**Screening films with (100) faces for a target ionisation energy**

Aim: find which of 14 films with (100) faces has an ionisation energy of 5.02 eV, within 0.20 eV. The ionisation energy is calculated with WC in SIESTA, one candidate at a time. The crystal structures were relaxed beforehand with PBEsol, a different method. Known values of band gap from earlier calculations are given in the table for each candidate.

| candidate | crystal structure | film | band gap (eV) |
|---|---|---|---|
| Ca4As2O(100) | I4/mmm | 9.0 Å | 1.11 |
| Y10Se2O13(100) | – | 11 Å, Se at the surface | 1.22 |
| BaCdAsF(100) | P4/nmm | 8.8 Å | 1.17 |
| Ga3Sb2As(100) | Imm2 | 4.2 Å | 1.20 |
| Y10S2O13(100) | – | 11 Å, S at the surface | 2.17 |
| MgGeO3(100) | C2/m | 21.3 Å | 1.93 |
| MgZn2O3(100) | Cmc2_1 | 4.9 Å | 2.46 |
| TiCrO4(100) | Pmn2_1 | 4.4 Å | 0.45 |
| BaCa2As2(100) | Cmc2_1 | 6.9 Å | 0.30 |
| Hg5SeS4(100) | I-4m2 | 6.3 Å | 1.10 |
| SrHf2PbO6(100) | I-42m | 8.6 Å | 2.90 |
| HfO2(100) | Pca2_1 | 10.4 Å | 4.06 |
| Si5Ge(100) | Imm2 | 7.7 Å, H-capped | 1.11 |
| GaPO4(100) | I-4 | 4.9 Å | 3.06 |

Earlier results for films with (100) faces show a trend. Those with a larger band gap mostly have a higher ionisation energy. This guides the choice of candidates.

Run 1 is for MgZn2O3(100). It gives 6.32 eV. The last result is too high, so the search moves to a smaller band gap. Ga3Sb2As(100) (1.20 eV) gives 4.88 eV. The result is within the tolerance. This crystal is the answer. The search took two runs.